The task is to find the biaxial strain in the (001) plane for which the minimum direct gap of Cd2PbF6 (I4/mmm) equals 4.781 eV, allowing 0.020 eV. Runs are done with HSE06@PBE in GPAW 26.7.0. The crystal structures used here come from relaxations done with PBE. The available settings are -1.5, 0, +1.5 and +3 %. No runs are possible between or beyond them.

Began at 0 % and got 4.873 eV.

The value is too high, but a single run gives no direction. Tried +1.5 % next and got 4.767 eV.

Inside the tolerance, so search finished. Total: two runs.